# Finding the biaxial strain in the (0001) plane that gives SiGe2Sn (R3m) the wanted strain normal to the plane

At what biaxial strain in the (0001) plane does SiGe2Sn (R3m) reach a strain normal to the plane of 0.6 %, within 0.1 %? To find out, I run calculations with r2SCAN in VASP. For reference, the settings that can be run are -3, -1.5, +1.5 and +3 %. Values in between cannot be computed directly.

Starting at +3 %, the calculation gives -1.1 %.

The value so far is too low. Since a crystal that is stretched in a plane usually gets thinner across it, the next run moves to -1.5 %, which gives 0.6 %.

This lies within the tolerance of the target, so the search ends here.